# Screening crystals that contain zinc by band gap

We have 14 crystals that contain zinc. We want one with a band gap of 1.9 eV, give or take 0.1 eV. Each candidate is calculated in turn with r2SCAN in GPAW. The geometries come from an earlier relaxation with PBE. For each candidate, the mean atomic mass is already known:

| candidate | structure | mean atomic mass (u) |
|---|---|---|
| ZnBe3O4 | Amm2 | 20 |
| MgZnO2 | Cmmm | 30 |
| MgZnO2 | R3m | 30 |
| Zn3Ga2Pt3 | Pmm2 | 115 |
| Zn4Te2SeS | Pm | 78 |
| ZnAl4CdO8 | C2/m | 30 |
| ZnSiN2 | P-6m2 | 30 |
| ZnS | P6_422 | 49 |
| ZnAg | R-3m | 87 |
| Zn3TeSeS | Cm | 72 |
| Cs2Zn3SN2 | P6/mmm | 65 |
| Sr2ZnReO6 | Fm-3m | 52 |
| Zn2SeS | P6_3mc | 60 |
| ZnPbSeS | P3m1 | 96 |

Among crystals that contain zinc, a higher mean atomic mass mostly goes with a smaller band gap. Earlier results show this. It guides which candidate to try next. The first candidate is Zn4Te2SeS. Its band gap comes out as 0.8 eV. We are below the target. We pick a crystal with a lower mean atomic mass. That is Sr2ZnReO6, with 52 u, and it gives 0.0 eV. The result for Sr2ZnReO6 moved away from the target, against the rule of thumb. So the mean atomic mass is not all that counts. The search continues. We are below the target. We pick a crystal with a lower mean atomic mass. That is ZnBe3O4, with 20 u, and it gives 4.1 eV. The last result is too high. So the next candidate has a higher mean atomic mass: ZnS, at 49 u. It gives 2.0 eV. That crystal meets the target of 1.9 eV. The search ends after four runs.